### Tuning of the mean nearest-neighbour distance of WMoP2Br2 (P-6m2) by pressure

At which pressure does the mean nearest-neighbour distance of WMoP2Br2 (P-6m2) come to 2.552 Å, within 0.001 Å? This is answered by vdW-DF-cx calculations carried out in SIESTA 5.4.2. Results can be obtained at 0, 0.5, 1 and 2 GPa and at no intermediate or additional settings.

The first run, at 0.5 GPa, gives 2.550 Å.

It is known that pressure usually brings the atoms closer together. With the current value too low, 0 GPa was therefore chosen next, and 2.553 Å was obtained.

This is within the tolerance, and the search ends.

Interpolating between the runs, a value of exactly 2.552 Å is expected at about 0.167 GPa.